The search covers 14 sheets that contain titanium, with the goal of an energy above the bulk of 0.370 J/m² to within 0.008 J/m². Candidates are calculated one by one with rev-vdW-DF2 as implemented in VASP. From earlier calculations, the mean nearest-neighbour distance is known for every candidate. The values are shown below.

\begin{tabular}{lrr}
\hline
candidate & form & mean nearest-neighbour distance (Å) \\
\hline
TiCrCl6 & single layer & 2.37 \\
TiNiBr2O2 & 2 layers & 2.14 \\
TiFeCl6 & single layer & 2.37 \\
HfTiSe2S2 & 2 layers & 2.50 \\
TiGeO3 & 2 layers & 1.93 \\
TiCdNiTe4 & single layer & 2.74 \\
TiSn2Se6 & single layer & 2.64 \\
Ti2Te2C & single layer & 2.38 \\
TiSnSe2S2 & single layer & 2.51 \\
Hf2TiSe3S3 & 2 layers & 2.53 \\
TiSe2 & single layer & 2.55 \\
TiCrTe4 & single layer & 2.71 \\
HfTiTe2Se2 & 2 layers & 2.66 \\
Ti2Tl2AsPSe10 & single layer & 2.44 \\
\hline
\end{tabular}

The choice is guided by earlier results for sheets that contain titanium, in which a larger mean nearest-neighbour distance was mostly accompanied by a higher energy above the bulk.

For the first candidate, TiFeCl6, the calculated energy above the bulk is 0.239 J/m². Because the last result is too low, the search moves to a crystal with a larger mean nearest-neighbour distance, namely TiCdNiTe4 (2.74 Å). The result is 0.415 J/m². Drawing a straight line through the two most recent results points to a mean nearest-neighbour distance near 2.65 Å. Among the crystals left, TiSn2Se6, at 2.64 Å, is nearest, and its result is 0.315 J/m². From the last two results, a linear estimate puts the target at a mean nearest-neighbour distance of about 2.70 Å. The best match among the remaining candidates is TiCrTe4, with 2.71 Å. It gives 0.410 J/m². The last two results, joined by a straight line, indicate a mean nearest-neighbour distance of about 2.68 Å. The next candidate is therefore HfTiTe2Se2, whose mean nearest-neighbour distance of 2.66 Å is closest, and the calculation gives 0.370 J/m². This crystal meets the target of 0.370 J/m² within the tolerance, and the search ends after five runs.